Among 12 films with (110) faces that contain bromine, one with an electron affinity of 4.972 eV, within 0.100 eV, is sought. Candidates are calculated one at a time with PBEsol in VASP. Each candidate's band gap is known from earlier calculations and appears in the following table.

| candidate | crystal structure | film | band gap (eV) |
|---|---|---|---|
| Cs2SnI4Br2(110) | Imm2 | 13.2 Å | 0.5 |
| Cs2TiBr2Cl4(110) | Imm2 | 18.0 Å | 1.7 |
| NaBr(110) | rock salt | 12.6 Å | 3.6 |
| Ag3IBr2(110) | I4/mmm | 5.8 Å | 1.3 |
| Cs2PtBr4F2(110) | – | 8 Å, F at the surface | 1.6 |
| Ti2SnBrN3(110) | P4/mmm | 4.3 Å | 0.4 |
| Cs2PtH2Br4(110) | – | 8 Å, H at the surface | 2.6 |
| In2IBr(110) | Amm2 | 9.8 Å | 1.3 |
| SrCaPBr(110) | – | 9 Å, Ca at the surface | 0.5 |
| Cs2PtBr6(110) | Fm-3m | 11.3 Å | 1.3 |
| CaBrCl(110) | P2/m | 7.1 Å | 4.6 |
| TlBr(110) | rock salt | 13.9 Å | 2.3 |

Earlier results for films with (110) faces that contain bromine show that those with a larger band gap mostly have a smaller electron affinity, and this guides the choice.

First up is SrCaPBr(110), with a result of 2.798 eV. The value falls short, so the next candidate has a smaller band gap: Ti2SnBrN3(110) (0.4 eV), giving 4.904 eV. This crystal is the one that was looked for, so the search ends here.